This section seeks the strain along [100] under uniaxial stress for which Ni2Pt (Immm) attains a density of 13.84 g/cm³, allowing a deviation of 0.01 g/cm³. The density is calculated with PET-OMat-S using UPET 0.3.1. Runs were possible at -3, -2, -1 and 0 % only, and the discussion below is confined to these settings.

The search begins at 0 %, where the result is 13.79 g/cm³. At −2 %, the calculation gives 13.89 g/cm³. This setting was selected because the preceding value was too low and because stretching a crystal usually lowers its density.

Drawing a straight line through the two most recent results, the target would be met at approximately −1.0 %. The calculation is therefore made at −1 %, the nearest available setting, and gives 13.84 g/cm³. This lies within the tolerance, and the search therefore ends after three runs.